A crystal with a target maximum zone-centre phonon frequency without LO shift from a set of crystals of space group I-4 that contain antimony

Which of 8 crystals of space group I-4 that contain antimony has a maximum zone-centre phonon frequency without LO shift of 253 cm⁻¹ within 7 cm⁻¹ is determined by MACE-MPA-0 calculations in MACE, one candidate at a time. Earlier calculations give the volume per atom of each candidate, listed below.

```
candidate   volume per atom (Å³)
MgZnGe2Sb4                30.823
MgZnPb2Sb4                34.859
AlGa4Sb5                  29.816
MgZnSn2Sb4                33.753
InB4Sb4P                  19.300
MgZnSi2Sb4                29.720
Al4Sb2AsP                 25.398
SrCaGaSbO6                12.354
```

For crystals of space group I-4 that contain antimony, earlier results show that a larger volume per atom mostly goes with a lower maximum zone-centre phonon frequency without LO shift, and the choice of candidates follows this.

We start with InB4Sb4P, which gives 431 cm⁻¹. This is too high, so a crystal with a larger volume per atom is next: AlGa4Sb5, at 29.816 Å³. It gives 281 cm⁻¹. The last two results, joined by a straight line, point to a volume per atom of about 31.779 Å³. The nearest candidate left is MgZnGe2Sb4 (30.823 Å³), which gives 246 cm⁻¹. With the target of 253 cm⁻¹ met within tolerance, this crystal ends the search. In total, three runs were made.